Finding the biaxial strain in the (100) plane that gives ScAlInN3 (C2/m) the right mean nearest-neighbour distance

The aim here is to find the biaxial strain in the (100) plane at which the mean nearest-neighbour distance of ScAlInN3 (C2/m) reaches 2.0977 Å, within 0.0030 Å. Calculations with SevenNet-l3i5 in SevenNet 0.13.0 provide the answer. Runs are available at -3.6, -2.4, -1.2 and 0 % and at no other settings.

At -3.6 %, the opening run comes out at 2.1371 Å.

The search began at the edge of the range, where the result turned out too high. That narrowed the options to settings on one side only, and the following run, with -2.4 %, gives 2.1178 Å.

On a linear estimate, the target lies at about -1.2 %. The nearest setting that can be used is -1.2 %, and it gives 2.0959 Å.

This is within the tolerance of the target value, so no further runs are needed.